The task was to find a crystal with a Young's modulus of 88.01 GPa, within 9.00 GPa, among 14 crystals that contain aluminium. Calculations used PBEsol in the unnamed code, one crystal after another.

The table shows the formation energy of the candidates, as found in earlier calculations.

| candidate | formation energy (eV/atom) |
|---|---|
| Al2SbAs (Pmn2_1) | -0.2578 |
| Al2TeC (R3m) | 0.0677 |
| AlGaInAsP2 (Cm) | -0.3434 |
| ZrHf3Al2C2 (P3m1) | -0.7281 |
| AlGaSe3 (R-3) | -0.6132 |
| Ba2TaAlO6 (P4/mmm) | -3.0688 |
| Al2CuAuS4 (I-4) | -0.7248 |
| YAl2N3 (P2_1/m) | -1.3152 |
| Ta2Al5Ru (P4/mmm) | -0.2112 |
| ScAl3O6 (R3) | -3.1855 |
| Al3As2P (P3m1) | -0.4777 |
| TiAlO3 (R3c) | -2.9118 |
| MnAl2Si (P6_3/mmc) | -0.3324 |
| Al2InN3 (P-3m1) | -0.7215 |

For crystals that contain aluminium, earlier data linked formation energy and Young's modulus. A higher formation energy mostly came with a lower Young's modulus. That guided which candidate we tried.

First came Ta2Al5Ru. Its Young's modulus was 203.47 GPa.

This was too high. We picked Al2TeC, with a higher formation energy of 0.0677 eV/atom. The result was 83.83 GPa.

This was the one. It met the target of 88.01 GPa, and the search ended after two runs.